**Finding the biaxial strain in the (0001) plane that gives SiGe7Sn4 (P3m1) the wanted mean nearest-neighbour distance**

The goal is a mean nearest-neighbour distance of 2.5105 Å for SiGe7Sn4 (P3m1), within 0.0010 Å. We change the biaxial strain in the (0001) plane and calculate the mean nearest-neighbour distance with LDA, using GPAW. Pick the setting from this list: -1.6, -0.8, 0, +0.8 and +1.6 %. Other values cannot be run.

First we calculate at 0 %. This gives 2.5185 Å. The current value is too high. Because stretching a crystal usually moves its atoms apart, the next setting is -1.6 %. This run gives 2.5039 Å. We draw a straight line through the last two results. It meets the target at about -0.88 %. We run at -0.8 %, the closest setting we have, and get 2.5109 Å. With 2.5109 Å at -0.8 %, the target is met. In total we made three runs.

The table below lists all runs in the order in which they were made.

```
strain (%)  mean nearest-neighbour distance (Å)
0                                        2.5185
-1.6                                     2.5039
-0.8                                     2.5109
```